Target: a density of 5.3 g/cm³, within 0.4 g/cm³. Candidates: 14 crystals of space group Cmme. Each is calculated with r2SCAN in GPAW, one at a time. We already have the mean atomic mass for every candidate, as follows.

```
candidate  mean atomic mass (u)
Zn3AsP                     60.4
Al2CuRu                    54.6
TaW                       182.4
NbMo                       94.4
W2Mo                      154.5
AgMo                      101.9
CuAgO                      62.5
InAuO                     109.3
HfMoSi4                    64.5
NbMoSi4                    50.2
NbW                       138.4
WMo                       139.9
ZrMoSi4                    49.9
WMoSi4                     65.4
```

Among crystals of space group Cmme, earlier results link a higher mean atomic mass to a higher density in most cases. We use this to choose.

The search begins with NbW. The calculated density is 13.6 g/cm³.

This is too high. A crystal with a lower mean atomic mass is next: NbMoSi4, with 50.2 u. It gives 5.9 g/cm³.

The result exceeds the target. We move to ZrMoSi4, with a lower mean atomic mass of 49.9 u, and get 5.5 g/cm³.

This meets the target of 5.3 g/cm³. The search ends here.